Setting the minimum direct gap of MgZnSn2O4 (P4/nmm) through the pressure

Which pressure gives MgZnSn2O4 (P4/nmm) a minimum direct gap of 2.18 eV, within 0.01 eV? Runs with HSEsol in VASP settle the question. Structural relaxation preceded these calculations and used PBE+D3(BJ). Calculations are available only at the following settings: 0, 1, 2, 3 and 4 GPa.

Starting at 2 GPa, the value comes out as 2.07 eV. The result lies below the target, and one run cannot show which way to move. The run at 1 GPa gives 2.12 eV. A straight line through the last two runs reaches the target at about −0.2 GPa. The nearest available setting, 0 GPa, gives 2.18 eV. The value falls inside the tolerance around the target, 2.18 eV, and the search ends.